Calculations with PBE in VASP 6.6.1 are used to find which of 14 crystals of space group Pmm2 has a longitudinal speed of sound of 5.18 km/s. Candidates are taken one by one, and a deviation of up to 0.10 km/s is accepted. Known values of the volume per atom, from earlier calculations, are listed for each candidate below.

| candidate | volume per atom (Å³) |
|---|---|
| BaSrZr2O6 | 14.89 |
| ZnSnAsP | 24.71 |
| Al4SbAsP2 | 23.61 |
| LiTi2BiO6 | 13.76 |
| CoNiSiGe | 12.29 |
| Al2In2As3P | 25.57 |
| Cd4TeSe2S | 30.29 |
| Ca3SbAs | 36.68 |
| AlGaSbP | 25.19 |
| TaNb3Sb4 | 21.43 |
| Al5GaAs5P | 23.10 |
| TaNb3N4 | 10.73 |
| Be2Cd2TeSe3 | 24.40 |
| CaCdPCl | 24.32 |

The search relies on a trend seen in earlier results for crystals of space group Pmm2. Those with a larger volume per atom mostly have a lower longitudinal speed of sound.

The first calculation, for Al4SbAsP2, gives 6.13 km/s.

That is too high, so the next candidate has a larger volume per atom: Al2In2As3P, with 25.57 Å³. It gives 4.90 km/s.

A straight line through the last two results puts the target at a volume per atom of about 25.12 Å³. Of the remaining candidates, AlGaSbP comes nearest, with 25.19 Å³, and gives 5.14 km/s.

That matches the target of 5.18 km/s, so this is the crystal sought. The search stops here.